Sought is the crystal among 10 crystals of three elements with a minimum direct gap of 4.6 eV, within 0.1 eV. The minimum direct gap is calculated one candidate at a time with PBEsol in GPAW. The following table gives the mean atomic mass of each candidate, known in advance.

```
candidate,mean atomic mass (u)
Sr2IN (R-3m),79.04
Hg4SiS6 (Cc),92.98
CsBSe3 (P2_1/c),76.13
Mg2SiO4 (Pbam),20.10
Ge3SnTe4 (Pm),105.88
Ge4Te3Se (C2/m),94.04
BaLiBi (P-6m2),117.75
AlIn3As4 (I-42m),83.89
RbMnSb (P4/nmm),87.39
CsLiTe (P4/nmm),89.15
```

Among crystals of three elements, a higher mean atomic mass has mostly been found together with a smaller minimum direct gap in earlier calculations, and the search is guided accordingly.

For RbMnSb, the first candidate, the minimum direct gap comes out as 0.7 eV. Too low. A lower mean atomic mass is chosen next, that of Mg2SiO4 (20.10 u), which yields 4.6 eV. This crystal is therefore the one that was sought, and the search ends.